The aim is to find, among 13 crystals that contain aluminium, one with an estimated Vickers hardness of 7.43 GPa to within 0.40 GPa. Candidates are calculated one after another using r2SCAN in the unnamed plane-wave code. Known from earlier calculations, the formation energy of the candidates is as follows.

```
candidate     structure  formation energy (eV/atom)
Al5AsP3N           Imm2                       -0.72
Al2GaInSb4        P-4m2                       -0.24
AlIn3As3N          P3m1                       -0.21
AlGaSbP            Pmm2                       -0.36
Al5Sb4As            I-4                       -0.33
AlIn3N4           P-43m                       -0.43
Al3GaIn2N6         P31m                       -0.88
Al2InAs2P          P3m1                       -0.55
AlAs        zinc blende                       -0.64
AlGaInN3         P6_3mc                       -0.69
AlGa3Sb4          P-4m2                       -0.24
Al2AsP            P-4m2                       -0.68
AlIn3Sb3As          R3m                       -0.27
```

Previous results show a trend within crystals that contain aluminium: a higher formation energy mostly goes with a lower estimated Vickers hardness. The search uses this to choose.

Calculation begins with AlIn3Sb3As, which gives 3.93 GPa.

This is too low, so a crystal with a lower formation energy comes next: Al2InAs2P, whose formation energy is -0.55 eV/atom. It gives 6.13 GPa.

A linear estimate puts the target at a formation energy of about -0.72 eV/atom. Of the remaining crystals, Al5AsP3N is nearest, at -0.72 eV/atom, and it yields 8.44 GPa.

According to a linear estimate from the last two results, the target corresponds to a formation energy of about -0.65 eV/atom. The nearest remaining candidate is AlAs, at -0.64 eV/atom, which yields 6.79 GPa.

A straight line through the last two results places the target at a formation energy of about -0.67 eV/atom. Of the remaining candidates, Al2AsP comes closest (-0.68 eV/atom), and it gives 7.29 GPa.

That crystal meets the target of 7.43 GPa, and the search stops here.